**Search among crystals of four elements for a target band gap**

We searched 11 crystals of four elements for one with a band gap of 3.209 eV (within 0.200 eV). Candidates were calculated one after another with HSE06@PBE in GPAW. Structure relaxation had been done in advance, with PBE.

We used the known mean atomic mass of the candidates, listed here.

```
candidate,structure,mean atomic mass (u)
KLiTa2O6,R3m,50
SrHfAl2O6,Imm2,42
YInSi2O7,C2,34
HfSi2SnO8,Imm2,40
Al2GaAs2P,Cm,51
Pb2ClOF,Cmme,97
Li2CdSiSe4,I-4,59
MgZnCd2S4,Amm2,55
Li4PbSe2I2,P4/mmm,72
ZnAlInO4,Imma,39
MgCd2TeSe2,P3m1,89
```

For crystals of four elements, earlier results indicated that the band gap is mostly smaller where the mean atomic mass is higher. The choice was guided by this. We started with ZnAlInO4, which gave 3.528 eV. This was too high, so a crystal with a higher mean atomic mass came next: SrHfAl2O6, whose mean atomic mass is 42 u. It gave 5.936 eV. SrHfAl2O6 did not follow the rule of thumb: its result lay further from the target. The mean atomic mass was not all that mattered, so we kept going. Since the result was too high, we chose Li4PbSe2I2, with a higher mean atomic mass (72 u). Its result was 1.457 eV. Joining the last two results by a straight line gave a mean atomic mass of about 60 u. We took Li2CdSiSe4, the nearest remaining candidate at 59 u, and got 3.200 eV. That matched the target of 3.209 eV, and no further crystals were checked.